We look for the strain along [0001] under uniaxial stress at which ZnIn2SnO6 (R3) has a maximum zone-centre phonon frequency without LO shift of 627.98 cm⁻¹, within 0.70 cm⁻¹, and run r2SCAN calculations in the unnamed code to find it. We can run the calculations only at -2.4, -1.2, 0, +1.2 and +2.4 %.

At 0 %, the first calculation yields 634.99 cm⁻¹.
The value is too high. With only one run we cannot tell the direction, so a second run at -1.2 % follows and gives 638.56 cm⁻¹.
From the last two runs, a linear estimate gives about +2.4 %. The nearest setting we can use is +2.4 %, and it gives 627.71 cm⁻¹.
The result falls within the tolerance, and we stop after three runs.

For reference, the next table shows each run from this page in the order in which it was made.

```
strain (%)  max. phonon at Γ, no LO shift (cm⁻¹)
0                                         634.99
-1.2                                      638.56
2.4                                       627.71
```